## Mo (bcc): the density as a function of the share of Mo replaced by V

At which share of Mo replaced by V does the density of Mo (bcc) reach 10.19 g/cm³, within 0.20 g/cm³? Calculations with r2SCAN in VASP 6.6.1 are used to find out. Runs can be performed at 0, 25, 50, 75 and 100 % and at no other settings.

The search begins at 50 %, which gives 8.51 g/cm³.

This is too low, and one run does not show which direction to take. A second run at 100 % gives 6.36 g/cm³.

The last two runs, joined by a straight line, meet the target near 11 %. Of the available settings, 0 % is closest. It gives 10.14 g/cm³.

This meets the tolerance. The search is complete.